We sought to identify which of 9 crystals of space group I-4 that contain tin has a band gap of 0.448 eV, to within 0.060 eV, by calculating the band gap of one candidate at a time with PBEsol in GPAW 26.7.0. Prior calculations have established the mean nearest-neighbour distance of all the candidates, and we summarise them as follows.

```json
[
  {"candidate": "Si9Sn", "mean nearest-neighbour distance (Å)": 2.376},
  {"candidate": "BaSrTiSnO6", "mean nearest-neighbour distance (Å)": 2.127},
  {"candidate": "HfSnS4", "mean nearest-neighbour distance (Å)": 2.396},
  {"candidate": "Cu2HgSnSe4", "mean nearest-neighbour distance (Å)": 2.449},
  {"candidate": "CdCuAgSnSe4", "mean nearest-neighbour distance (Å)": 2.470},
  {"candidate": "Zr2HfSnSe8", "mean nearest-neighbour distance (Å)": 2.621},
  {"candidate": "TlCuSn2P4", "mean nearest-neighbour distance (Å)": 2.379},
  {"candidate": "ZrSnS4", "mean nearest-neighbour distance (Å)": 2.408},
  {"candidate": "TiSnS4", "mean nearest-neighbour distance (Å)": 2.289}
]
```

Earlier data for crystals of space group I-4 that contain tin suggest that the mean nearest-neighbour distance and the band gap vary in opposite directions: where the mean nearest-neighbour distance is larger, the band gap is mostly smaller. The choice of candidates followed this pattern.

The first candidate, TlCuSn2P4, gave a band gap of 0.000 eV. To raise the value, a candidate with a smaller mean nearest-neighbour distance was selected. TiSnS4, with 2.289 Å, gave 0.886 eV. A linear estimate based on the two latest results puts the target near a mean nearest-neighbour distance of 2.333 Å. The nearest remaining candidate is Si9Sn, with 2.376 Å, which yielded 0.482 eV. As the value lies within the tolerance, this is the crystal sought, found after three runs.